For LiMgSn (half-Heusler), which strain along [111] under uniaxial stress gives a Fermi velocity of 8.436 ×10⁵ m/s, within 0.010 ×10⁵ m/s? Each run is an LDA calculation in SIESTA. Runs can be made only at 0, +1, +2 and +3 %. Settings in between cannot be run.

At 0 %, the first run gives 8.541 ×10⁵ m/s.

The first run used a setting at one end of the range. Its result was too high. Only settings on one side remain. The next run uses +2 % and gives 8.398 ×10⁵ m/s.

A straight line through the last two runs reaches the target at about +1.5 %. The nearest available setting is +1 %. It gives 8.466 ×10⁵ m/s.

The target of 8.436 ×10⁵ m/s sits between two neighbouring settings, +1 % and +2 %. Neither result is within the tolerance. The best available choice is +1 %, which gives 8.466 ×10⁵ m/s. A linear estimate places the target at about +1.4 %.